# NbP (I4_1md): matching a target density through the share of Nb replaced by Ta

In this example we wanted to know at which share of Nb replaced by Ta the density of NbP (I4_1md) reached 6.548 g/cm³, within 0.200 g/cm³. We answered this with PBE calculations in the unnamed code. We could only run calculations at 0, 25, 50, 75 and 100 %, so we limited the search to these settings.

Our first run was at 25 %. It gave 7.586 g/cm³. The value was above the target, but a single run did not show the direction to move in. We tried 50 % next and got 8.748 g/cm³. A linear estimate from the last two runs put the target near 3 %. We used 0 %, the closest setting we could take, and obtained 6.429 g/cm³. This met the target of 6.548 g/cm³ within the tolerance, so we stopped.